# Reaching a wanted volume per atom in Ge6SnPb (Pm): a scan of the biaxial strain in the (100) plane

The question here is which biaxial strain in the (100) plane brings the volume per atom of Ge6SnPb (Pm) to 26.9 Å³ within 0.1 Å³. It is answered with GFN1-xTB calculations in tblite. The choice is limited to -2, -1, 0, +1 and +2 %, because runs were possible only at these settings.

At +1 %, the first calculation gives 27.5 Å³. Up to this point the value was too high. It is known that stretching a crystal usually gives it more volume, so the search moved to 0 % and obtained 27.2 Å³. A linear estimate based on the last two runs points to about -1.0 %. We therefore run at -1 %, the closest available setting, and obtain 26.9 Å³. The result lies close enough to 26.9 Å³ to count as a match, and the search stopped here.